## A target density of states near the Fermi level among films that contain calcium

This section describes a search over 14 films that contain calcium. The target is a density of states near the Fermi level of 0.889 states/eV per atom, with a tolerance of 0.040 states/eV per atom, and each density of states near the Fermi level is computed with PBEsol in VASP, one candidate at a time.

For each candidate, the mean nearest-neighbour distance from earlier calculations is listed here.

| candidate | crystal structure | film | mean nearest-neighbour distance (Å) |
|---|---|---|---|
| SrCaN(110) | P2/m | 6.3 Å | 2.349 |
| Ca2AgGe(010) | Amm2 | 3.9 Å | 2.775 |
| CaCo2SbAs(101) | – | 7 Å, Sb at the surface | 2.420 |
| SrCaLa2(11-20) | – | 8 Å, Ca at the surface | 3.505 |
| CaAg(100) | Cmcm | 8.1 Å | 2.917 |
| CaN2(100) | I4/mmm | 5.3 Å | 1.616 |
| CaNi2P2(100) | I4/mmm | 7.7 Å | 2.329 |
| Ba2Ca3(110) | – | 10 Å, Ba at the surface | 3.801 |
| CaMgSi(11-20) | P-6m2 | 6.9 Å | 2.771 |
| CaCo2SiAs(101) | – | 7 Å, Si at the surface | 2.317 |
| SrCaCd2(110) | – | 11 Å, Ca at the surface | 3.246 |
| Ca2MgZnPd(100) | Imm2 | 8.7 Å | 2.706 |
| CaMg2(10-10) | P6_3/mmc | 5.4 Å | 3.171 |
| Ca2ZnAg(010) | Amm2 | 6.1 Å | 2.858 |

Earlier results suggest a useful rule for films that contain calcium: those with a larger mean nearest-neighbour distance mostly have a higher density of states near the Fermi level. The search followed this rule.

1. The search begins with Ba2Ca3(110). Its density of states near the Fermi level is 1.564 states/eV per atom.
2. Since the value is too high, the next choice is Ca2ZnAg(010), with a smaller mean nearest-neighbour distance of 2.858 Å. Its result is 0.887 states/eV per atom.

That matches the target of 0.889 states/eV per atom, and the search stops after two runs.